**How I found the pressure for a chosen change in volume per atom in ZnS (zinc blende)**

At what pressure does ZnS (zinc blende) reach a change in volume per atom of -5.14 %, within 0.20 %? I worked it out with PET-OMAD-S calculations in UPET. For this I'm restricted to runs at 1.5, 3, 4.5 and 6 GPa.

First I tried 6 GPa. That gives -6.56 %. A run at one limit of the range gave a value that is too low. The search can only move inward from there. Next comes 4.5 GPa, with a result of -5.14 %. That is within the tolerance, so I stopped there.